Screening of crystals that contain boron by formation energy

Calculations with PBE+U in VASP were performed for one candidate at a time, in order to identify among 8 crystals that contain boron one whose formation energy is -2.698 eV/atom, within 0.070 eV/atom.

The mean atomic mass of each candidate is already known and is listed below.

```
candidate           mean atomic mass (u)
Fe3Co3B4O12 (R3)                      26
Ba8EuB6N12 (Pm-3m)                    55
PrMn3B4O12 (R32)                      27
MgCrB3O7 (Cmme)                       18
ErFe3B4O12 (R32)                      29
FeBF5 (P4/n)                          23
EuBClF4 (Pmn2_1)                      39
GdW2SiB (Cmcm)                       113
```

For crystals that contain boron, earlier results indicate that the formation energy is mostly higher where the mean atomic mass is higher. This was taken into account when the candidates were chosen. The first candidate is Fe3Co3B4O12, whose formation energy was calculated as -2.061 eV/atom. A crystal with a lower mean atomic mass was needed after this high value, and MgCrB3O7, at 18 u, was calculated, giving -2.703 eV/atom. Since the result corresponds to the target of -2.698 eV/atom, this crystal was taken as the one sought.